The question addressed was which of 13 crystals of space group P3m1 attains a density of 3.97 g/cm³, within 0.20 g/cm³. The density was calculated successively for single candidates, using rev-vdW-DF2 with VASP 6.6.1. Known values of the mean atomic mass for the candidates are listed as follows.

| candidate | mean atomic mass (u) |
|---|---|
| Ga2PCl | 51.5 |
| W3MoSe7S | 102.7 |
| SiAsI | 76.6 |
| Ga4SbN3 | 55.3 |
| CrAsBr | 68.9 |
| TiNbSeS3 | 52.7 |
| Si3Sn2C | 55.6 |
| Sc2Ge2SeS4 | 49.2 |
| MoSnPbC | 108.5 |
| WMo3Te7Se | 120.3 |
| Ga3InS4 | 56.5 |
| YGeSb3Te7 | 118.3 |
| HgSbAs | 132.4 |

Since, for crystals of space group P3m1, a higher mean atomic mass has mostly been accompanied by a higher density in earlier results, candidates are chosen with this in view.

The calculations began with CrAsBr, whose density came out as 5.25 g/cm³.

The value exceeds the target. Accordingly, Sc2Ge2SeS4, whose mean atomic mass is lower at 49.2 u, was calculated next and yielded 3.86 g/cm³.

This crystal meets the tolerance and is recorded as the result of the search, which required two runs.